Solution: the biaxial strain in the (0001) plane needed for a given density of Hf2Ti3N5 (R-3m)

Problem: find the biaxial strain in the (0001) plane for which the density of Hf2Ti3N5 (R-3m) is 9.133 g/cm³, within 0.010 g/cm³. Method: calculations with CHGNet 0.3.0, carried out in the chgnet package. Calculations can only be carried out at the following settings: -1, 0, +1 and +2 %.

We start at +2 %. The result is 8.937 g/cm³. It is known that stretching a crystal usually lowers its density. Since the value so far is too low, this points the search toward +1 %, and that setting gives 9.002 g/cm³. The linear estimate from the last two runs is about -1.0 %. The closest setting we can use is -1 %, and there the result is 9.131 g/cm³. No more runs are needed, since this result is within the tolerance of the target.

The table below lists every run described above, in the order in which it was made.

| strain (%) | density (g/cm³) |
|---|---|
| 2 | 8.937 |
| 1 | 9.002 |
| -1 | 9.131 |